Among 12 crystals of space group P2/m, a crystal with a Young's modulus of 72 GPa, within 4 GPa, was sought. Candidates were calculated one after another with SevenNet-0 in SevenNet.

The following table gives the mean nearest-neighbour distance of the candidates, as found in earlier calculations.

| candidate | mean nearest-neighbour distance (Å) |
|---|---|
| MnNi2Pt | 2.5649 |
| ZrTaW2 | 2.7701 |
| AlInCu2O4 | 1.9085 |
| Au2PdPt | 2.8616 |
| Li2VAlO4 | 2.0109 |
| Li2VGaO4 | 2.0641 |
| Al2WMo3 | 2.6612 |
| Li2VInO4 | 2.1404 |
| ZrHf3O8 | 2.0997 |
| TaNb3S8 | 2.4013 |
| Ca4Li5Al3 | 3.0284 |
| Mn3ZnF8 | 2.1173 |

In earlier results for crystals of space group P2/m, those with a larger mean nearest-neighbour distance had mostly shown a lower Young's modulus. The candidates were selected on this basis.

Calculation began with Li2VAlO4, whose Young's modulus came out at 91 GPa.

Since the value was above the target, the search moved to a larger mean nearest-neighbour distance with Li2VInO4, at 2.1404 Å, which gave 97 GPa.

Against the rule of thumb, the result for Li2VInO4 lay further from the target than before. The mean nearest-neighbour distance thus did not account for everything, and the search proceeded. Since the value was above the target, the search moved to a larger mean nearest-neighbour distance with MnNi2Pt, at 2.5649 Å, which gave 144 GPa.

With MnNi2Pt, the result went the wrong way despite the rule of thumb, which showed that the mean nearest-neighbour distance alone did not settle the matter. The search was continued. A result that high called for a larger mean nearest-neighbour distance. The next candidate, Ca4Li5Al3, with a mean nearest-neighbour distance of 3.0284 Å, gave 32 GPa.

The linear estimate from the last two results pointed to a mean nearest-neighbour distance of about 2.8629 Å, and Au2PdPt, whose mean nearest-neighbour distance was 2.8616 Å, came closest of the remaining crystals. It gave 76 GPa.

The result matched the target of 72 GPa within the tolerance, so this crystal was the one sought.